At what pressure does AlAs (zinc blende) have a maximum zone-centre phonon frequency without LO shift of 385 cm⁻¹, to within 2 cm⁻¹? I find out with calculations in Quantum ESPRESSO, using PBEsol. For this question I am restricted to runs at 0, 1.5, 3, 4.5 and 6 GPa.

I start at 0 GPa and obtain 354 cm⁻¹. The first run used a setting at one end of the available range, and its result was too low. Only the settings on one side of it are left, so I run 3 GPa next. It gives 370 cm⁻¹. From the last two runs, a straight line points to about 5.8 GPa. At 6 GPa, the nearest available setting, the result is 385 cm⁻¹. This result lies close enough to 385 cm⁻¹, and the search ends after three runs.